The aim of this part is to find the pressure at which the lattice parameter a of Mg2ZnCdO4 (R3m) reaches 3.0815 Å, to within 0.0020 Å, using PBE calculations in VASP. Only the settings 0, 1.5, 3 and 4.5 GPa were available for the runs.

At 0 GPa, the first calculation gives 3.1029 Å.

It is known that pressure usually shortens the lattice parameters. As the current value was too high, this pointed towards 1.5 GPa, and that run returned 3.0921 Å.

From a linear estimate based on the last two runs, the target should be reached at about 3.0 GPa. Running at the nearest available setting, 3 GPa, gives 3.0817 Å.

Since this result lies within the tolerance, the search was complete after three runs.